### Finding the strain along [001] under uniaxial stress that gives Si2C3 (I-4m2) the wanted uniaxial stress

At which strain along [001] under uniaxial stress does the uniaxial stress of Si2C3 (I-4m2) reach 5.999 GPa, within 1.000 GPa? To answer this, we ran LAK calculations in VASP. We only have calculations at -2.4, -1.2, +1.2 and +2.4 %, so those are the settings to choose from.

At +2.4 %, the first result is 11.313 GPa. The value so far is too high. Since more stretching needs more tensile stress, the next setting to try is +1.2 %, which gives 5.611 GPa. That counts as a match for the target, and the search ends here after two runs.